Sought: the shear strain between [110] and [001] at which BP (zinc blende) has a minimum direct gap of 3.065 eV, within 0.020 eV. Calculated with optB88-vdW in SIESTA. Runs are possible only at the following settings: 0, +1.12, +2.25 and +3.38 %.

The first run, at 0 %, gives 3.486 eV. Because the first run, at the end of the range, already came out too high, the search moves to the remaining side and continues with +1.12 %: 3.354 eV.

By a straight line through the last two runs, the target lies near +3.6 %. At +3.38 %, the nearest available setting, the result is 3.072 eV. This meets the target within the tolerance. The search ends after three runs.

For reference, the complete sequence of runs is tabulated below.

```
strain (%),minimum direct gap (eV)
0,3.486
1.12,3.354
3.38,3.072
```